### Point defects in crystals that contain vanadium: identification of a crystal with a specified substitution energy

Which of 11 point defects in crystals that contain vanadium has a substitution energy of 0.342 eV within 0.060 eV? To answer this, the substitution energy was calculated candidate by candidate using SevenNet-l3i5 in SevenNet.

For each candidate, the change in volume per atom is available from earlier calculations and is given in the following table.

| candidate | crystal structure | defect | change in volume (%) |
|---|---|---|---|
| V2H | C2/m | Cr-doped, cell of 36 atoms | -0.709 |
| V | bcc | Hf-doped, cell of 32 atoms | 1.930 |
| MgVAs2 | P6_3/mmc | Ga-doped, cell of 32 atoms | 1.586 |
| VSiC2 | P3m1 | Ga-doped, cell of 36 atoms | 1.067 |
| V3Al3N8 | R3 | Ga-doped, cell of 28 atoms | 0.837 |
| VRh | P4/mmm | Mn-doped, cell of 32 atoms | -0.338 |
| ZrV2 | cubic Laves | Ti-doped, cell of 24 atoms | -1.374 |
| VIr3 | Cu3Au type | Pt-doped, cell of 32 atoms | 0.163 |
| LuVS4 | I4_1/amd | Mo-doped, cell of 36 atoms | 0.679 |
| V3Al | Pm-3n | Cd-doped, cell of 32 atoms | 1.369 |
| V3Co | Pm-3n | Al-doped, cell of 32 atoms | 1.107 |

Earlier results for point defects in crystals that contain vanadium show that those with a larger change in volume per atom mostly have a higher substitution energy. This trend guided the choice of candidates. First, Cd-doped V3Al was calculated. The result is 1.467 eV. To lower the result, a candidate with a smaller change in volume per atom was selected: Mn-doped VRh, with -0.338 %. It gives -0.124 eV. A straight line through the last two points reaches the target at a change in volume per atom of about 0.162 %. Among the candidates not yet calculated, Pt-doped VIr3 (0.163 %) is closest and yields 0.017 eV. A straight line through the last two results puts the target at a change in volume per atom of about 1.318 %. Of the remaining candidates, Al-doped V3Co (1.107 %) comes nearest and gives 0.341 eV. Al-doped V3Co meets the target with 0.341 eV, after four runs.